Among 10 crystals of three elements, the one with a Fermi velocity of 7.23 ×10⁵ m/s, within 0.40 ×10⁵ m/s, is sought. The Fermi velocity is calculated with vdW-DF-cx in Quantum ESPRESSO for one candidate at a time. Below, each candidate is listed with its mean nearest-neighbour distance from earlier calculations.

```
candidate	structure	mean nearest-neighbour distance (Å)
MgCdAg2	Heusler	2.859
AlWN2	P3m1	1.897
ZrTiN2	P4/mmm	2.204
Li2InAg	F-43m	2.826
TaWN2	P3m1	1.968
InCd2Ag	F-43m	3.005
RuWN2	P3m1	2.011
CdAg2Au	Heusler	2.833
LiCdAg2	Heusler	2.809
WMoN2	P3m1	1.984
```

For crystals of three elements, it is known from earlier results that a larger mean nearest-neighbour distance is mostly accompanied by a higher Fermi velocity. This trend is used to select the next candidate.

1. The search starts with LiCdAg2, which gives 12.11 ×10⁵ m/s.
2. The last result exceeds the target. A candidate with a smaller mean nearest-neighbour distance is therefore calculated: ZrTiN2 (2.204 Å), which yields 7.42 ×10⁵ m/s.

The target is thereby met within the tolerance, and this crystal is taken as the one looked for.